I looked for the pressure that brings the band gap of H2C4SN (P2_1/c) to 2.559 eV, within 0.020 eV, using r2SCAN+rVV10 in VASP 6.6.1. We can only run at 0, 2, 4 and 6 GPa, which means the closest match among those is the best we can report.

The first run, at 0 GPa, gives 3.033 eV. Since the first run used an extreme setting and its value was too high, the search can only move one way from there. The next run, with 2 GPa, gave 2.843 eV. The value moved towards the target without reaching it, so 4 GPa, further along, is next. It comes out at 2.685 eV. Going by a straight line through the previous two points, the target should be near 5.6 GPa. At 6 GPa, the nearest setting on offer, the result is 2.550 eV. This one is inside the tolerance, which ends the search.

Here is the complete set of runs in the order they were made:

```
pressure (GPa)  band gap (eV)
0                       3.033
2                       2.843
4                       2.685
6                       2.550
```